Finding the biaxial strain in the (100) plane that gives TaNb3C2N2 (Pmm2) a chosen density

At which biaxial strain in the (100) plane does the density of TaNb3C2N2 (Pmm2) reach 9.68 g/cm³, to within 0.01 g/cm³? We answer this with MACE-MPA-0 calculations in MACE. Keep in mind that runs can be done only at -2.25, -1.5, -0.75 and 0 %.

Starting at 0 %, we get 9.59 g/cm³.
The value so far is too low. Since stretching a crystal usually lowers its density, the next run uses -1.5 %, which gives 9.77 g/cm³.
A linear estimate from the last two runs puts the target near -0.75 %. We run at -0.75 %, the closest setting available, and get 9.68 g/cm³.
This result is close enough to 9.68 g/cm³, so we stop here.